We want to find the biaxial strain in the (001) plane at which LiMnPO4 (Pnma) has an effective hole mass of 3.163 mₑ, within 0.040 mₑ. To find it, we use calculations with PBE, carried out in VASP 6.6.1. Calculations are available only at the following settings: -2.4, -1.2, 0, +1.2 and +2.4 %.

The search begins at 0 %, where the result is 2.907 mₑ. This is too low, and a single run does not show which way to go. So a second run is made at -2.4 %. It gives 2.399 mₑ. A straight line through the last two runs reaches the target at about +1.2 %. The nearest available setting is +1.2 %, which gives 3.051 mₑ. The change was in the right direction but not large enough. So we move further, to +2.4 %, which gives 3.165 mₑ. This lies close enough to the target, and we stop here. By interpolation between the runs, we can estimate that exactly 3.163 mₑ is reached at about +2.38 %.